Target volume per atom of Sr2Nb2O7 (Cmc2_1): scan over biaxial strain in the (100) plane

This search looked for the biaxial strain in the (100) plane at which Sr2Nb2O7 (Cmc2_1) had a volume per atom of 13.618 Å³, within 0.010 Å³. All runs used PET-OMAD-S in UPET. Calculations were possible only at -1.5, -1, -0.5 and 0 %, so the search was restricted to these settings.

A first run was made at 0 %. It gave 13.709 Å³. The next setting followed from physics: stretching a crystal usually gives it more volume. As the value was too high, we ran -1 %, which gave 13.513 Å³. Drawing a straight line through the last two results gave about -0.46 % for the target. The run at -0.5 %, the nearest possible setting, gave 13.612 Å³. This met the requirement, and no further runs were made.

For reference, the runs described above are given below in the order in which they were performed.

```
strain (%)  volume per atom (Å³)
0                         13.709
-1                        13.513
-0.5                      13.612
```